Search among films that contain oxygen for a target electron affinity

Which of 13 films that contain oxygen has an electron affinity of 5.0 eV, within 0.1 eV? To answer this, r2SCAN+rVV10 calculations in VASP were run for one candidate at a time. The crystal structures had been relaxed with r2SCAN before these calculations. Values of band gap for all candidates were available from earlier calculations and are tabulated below.

```
candidate       crystal structure    film  band gap (eV)
ThSeO(100)                 P4/nmm  10.0 Å            1.8
MgSiO3(001)                  C2/c   9.8 Å            3.7
ZrGeO4(010)                  Cmmm  13.4 Å            1.7
MgHf2O5(001)                 Cmcm  10.4 Å            4.1
NbVO5(010)                     Cm   9.2 Å            2.1
FeHO2(100)                 Pmn2_1   8.3 Å            0.6
SnSiO4(010)              P2_12_12   7.4 Å            2.2
Sc2HfGeO7(010)                 Cm  13.2 Å            4.4
HfMoN2O2(001)                C2/m  13.0 Å            1.5
MoO2(001)                   Fd-3m   8.1 Å            0.2
ZrO2(100)                P4_2/nmc   7.2 Å            4.0
NaReO4(001)                I4_1/a  11.5 Å            3.8
Al2CO(11-20)                P-6m2   3.5 Å            2.5
```

Among films that contain oxygen, a larger band gap had mostly gone with a smaller electron affinity in earlier results. The search used this as a guide, within films that contain oxygen only.

Candidate 1, HfMoN2O2(001), gave an electron affinity of 5.8 eV. Above target, so the search moved to a larger band gap: SnSiO4(010) (2.2 eV) gave 5.1 eV. It matched 5.0 eV within the tolerance, which identified it as the crystal looked for. The search took two runs.